# Identification of a crystal with a specified volume per atom among crystals that contain zinc

One of 13 crystals that contain zinc with a volume per atom of 25.967 Å³, within a tolerance of 0.500 Å³, is sought. The candidates are calculated in turn with PET-MAD-S 1.6, using UPET.

For all candidates the mean atomic mass is known in advance. The values are given in the following table.

| candidate | structure | mean atomic mass (u) |
|---|---|---|
| ZnCu2GeTeSe3 | P1 | 79 |
| ZnCdTe2 | P3m1 | 108 |
| ZnCu | CsCl type | 64 |
| ScZn2Te3Cl | P-6m2 | 85 |
| ZrZn3 | Fm-3m | 72 |
| Zn4Se3O | P-43m | 64 |
| ZnCu2SiTe4 | I-42m | 91 |
| MgZn2BeS4 | R3m | 37 |
| Zn2CdHgSe4 | Pmm2 | 95 |
| Mg2Zn3S5 | R3m | 41 |
| ZnAu | R-3m | 131 |
| MgZnTe2 | R-3m | 86 |
| Zn3Cd3Te4SeS | Pm | 96 |

The selection makes use of the observation, from earlier results for crystals that contain zinc, that a higher mean atomic mass is mostly accompanied by a larger volume per atom.

1. The calculation is first performed for MgZn2BeS4, yielding a volume per atom of 19.021 Å³.
2. To raise the result, a crystal with a higher mean atomic mass is required, and ZrZn3, with 72 u, is selected. It gives 15.977 Å³.
3. The result for ZrZn3 moved away from the target, contrary to the rule of thumb, so the mean atomic mass evidently does not account for everything. The search is continued. A crystal with a higher mean atomic mass is needed because the last value is too low. The choice falls on ZnCdTe2 (mean atomic mass 108 u), which gives 31.765 Å³.
4. A straight line through the last two points meets the target at a mean atomic mass of about 95 u. The candidate nearest to this among those left is Zn2CdHgSe4 (95 u), which gives 25.823 Å³.

This crystal is therefore the one that was sought, and the search ends.